**Setting the density of TbTe (WC type) by adjustment of biaxial strain in the (0001) plane**

The task is to determine the biaxial strain in the (0001) plane at which the density of TbTe (WC type) reaches 7.93 g/cm³, within 0.02 g/cm³. This is addressed by calculations with PBE in VASP. Calculations are available only at the following settings: -3, -2, -1 and 0 %.

The search begins at 0 %, which gives 7.57 g/cm³.
At this stage the result is too low. It is known that stretching a crystal usually lowers its density. The search therefore moves to -2 %, where the value is 7.80 g/cm³.
A straight line through the last two runs reaches the target at about -3.1 %. The nearest available setting is -3 %, which gives 7.92 g/cm³.
This is within the tolerance of the target, and the search ends.